This section searches 12 crystals of three elements for one with a minimum direct gap of 1.719 eV, to within 0.100 eV. Candidates are calculated one at a time with revPBE+D3(BJ) in Quantum ESPRESSO. The crystal structures were not relaxed with the method used for the properties but, in a preceding step, with PBEsol. For all candidates the mean atomic mass is available in advance, as shown below.

<table>
<tr><th>candidate</th><th>mean atomic mass (u)</th></tr>
<tr><td>Ga5SbP4 (I-4m2)</td><td>59.43</td></tr>
<tr><td>NaHO (Pbcm)</td><td>13.33</td></tr>
<tr><td>AlIn5N6 (Cm)</td><td>57.09</td></tr>
<tr><td>NaAgO (I4/mmm)</td><td>48.95</td></tr>
<tr><td>SiGeO4 (P2_1)</td><td>27.45</td></tr>
<tr><td>SiGeO4 (P2_1/c)</td><td>27.45</td></tr>
<tr><td>SiGeO4 (I4_1md)</td><td>27.45</td></tr>
<tr><td>GaAlN2 (P3m1)</td><td>31.18</td></tr>
<tr><td>Ga5SbAs4 (I-4m2)</td><td>77.01</td></tr>
<tr><td>Ba2ZnO3 (C2/c)</td><td>64.67</td></tr>
<tr><td>CaZnO2 (P3m1)</td><td>34.36</td></tr>
<tr><td>Al2AsP (Pmn2_1)</td><td>39.96</td></tr>
</table>

Earlier results for crystals of three elements indicate that a higher mean atomic mass mostly goes together with a smaller minimum direct gap. The choice of candidates was based on this.

1. The first calculation is made for Ga5SbP4 and gives 0.828 eV.
2. As this is below the target, the next candidate is NaAgO, whose mean atomic mass of 48.95 u is lower. Its calculation yields 1.557 eV.
3. By a linear estimate from the last two runs, the target lies at a mean atomic mass of about 46.62 u. The calculation for the nearest remaining candidate, Al2AsP with 39.96 u, gives 1.717 eV.

Since this lies within the tolerance, the crystal in question is the one sought, and the search stops after three runs.